Setting thickness of a film with (11-20) faces to obtain a target electron affinity for Al2GaN3 (P3m1)

The aim was to find the thickness of a film with (11-20) faces at which the electron affinity of Al2GaN3 (P3m1) reached 3.48 eV, within 0.02 eV. Calculations with PBE+D3 in CP2K were used to answer this. All structures used here had been relaxed beforehand with PBEsol. The workflow allowed runs at 4.7, 6.2, 7.8 and 9.4 Å and at no other settings.

A first calculation was made at 4.7 Å. The result was 3.74 eV.

A value that was too high came from the first run, which had used the setting at the end of the range. The search therefore continued with 7.8 Å on the only side left, and this run gave 3.43 eV.

Since the target fell between the values at 4.7 Å and 7.8 Å, 6.2 Å was chosen next. It gave 3.49 eV.

The tolerance was met at this point, and the search ended.